We want to know at which share of Pd replaced by Pt the lattice parameter c of Pd2SiGe (Pmn2_1) comes to 6.10 Å, allowing a deviation of 0.01 Å. Calculations with PBEsol in VASP 6.6.1 give the answer. The runs can only be made at the following settings: 0, 25, 50, 75 and 100 %.

As a starting point, we take 50 %. The result is 6.05 Å. The result lies too low. One point alone does not show the trend, so we add a run at 25 %, which yields 6.10 Å. At 25 %, with 6.10 Å, the 6.10 Å target is met after two runs.